At which pressure does the density of La2ScInO6 (P2_1/c) reach 6.790 g/cm³, to within 0.020 g/cm³? We answer this with HSE06 calculations in the unnamed code. Only the settings 0, 3, 6 and 9 GPa are available for runs.

Starting at 0 GPa, we get 6.502 g/cm³. Because pressure raises the density, a value that is too low calls for 3 GPa next. This run gives 6.618 g/cm³. We are closer, but not there yet. Going further, to 6 GPa, gives 6.728 g/cm³. From the last two runs, a linear estimate places the target at about 7.7 GPa. At 9 GPa, the nearest available setting, we obtain 6.832 g/cm³. Neither 6 GPa nor 9 GPa gives a result within the tolerance, although the target of 6.790 g/cm³ lies between them and no setting lies between the two. Of these, 9 GPa is closest, with 6.832 g/cm³. Drawing a straight line between the two results, the target would be reached at about 7.8 GPa.